### Targeting a specified formation energy in ZrRe2 (P6_3/mmc) through control of share of Zr replaced by Ti

This search seeks the share of Zr replaced by Ti for which ZrRe2 (P6_3/mmc) has a formation energy of -0.219 eV/atom, with a tolerance of 0.008 eV/atom. Each run is a PBEsol calculation performed in the unnamed plane-wave code. Calculations are available only at the following settings: 0, 25, 50, 75 and 100 %.

The first run, at 100 %, gives -0.183 eV/atom. The initial calculation was made at an extreme setting and produced a value above the target. This leaves only settings on one side, and the search proceeds to 75 %, for which the result is -0.221 eV/atom. This agrees with the target of -0.219 eV/atom within the tolerance, and the search ends after two runs.